## Finding a set maximum zone-centre phonon frequency without LO shift among crystals of three elements

Task: among 11 crystals of three elements, find one with a maximum zone-centre phonon frequency without LO shift of 406.1 cm⁻¹, within 40.0 cm⁻¹. Method: rev-vdW-DF2. Program: VASP. One candidate per run.

The candidates and their mean nearest-neighbour distance, as known from earlier calculations, are as follows.

```
candidate         mean nearest-neighbour distance (Å)
WMoTe4 (P-6m2)                                   2.73
ScB2N3 (R-3c)                                    1.56
ZrSO (P3m1)                                      2.27
As2Te2Se (R-3m)                                  2.83
IrSO (P3m1)                                      2.20
B3AsN2 (Cm)                                      1.57
WGeO4 (P4/mmm)                                   2.11
PtTeO (P3m1)                                     2.43
WTeSe (P-3m1)                                    2.62
AlSiSe (R-3m)                                    2.42
Ga2Cd2O5 (P-3m1)                                 2.13
```

The choice uses a trend seen before in crystals of three elements. Crystals of this kind with a larger mean nearest-neighbour distance mostly have a lower maximum zone-centre phonon frequency without LO shift.

1. First candidate: ScB2N3. Its maximum zone-centre phonon frequency without LO shift comes out at 1174.4 cm⁻¹.
2. The last result is too high, so the search moves to a larger mean nearest-neighbour distance. PtTeO (2.43 Å) gives 293.4 cm⁻¹.
3. A straight line through the last two results puts the target at a mean nearest-neighbour distance of about 2.32 Å. Of the candidates left, ZrSO comes nearest with 2.27 Å, and it gives 411.6 cm⁻¹.

It matches 406.1 cm⁻¹ within the tolerance. The search ends with this crystal.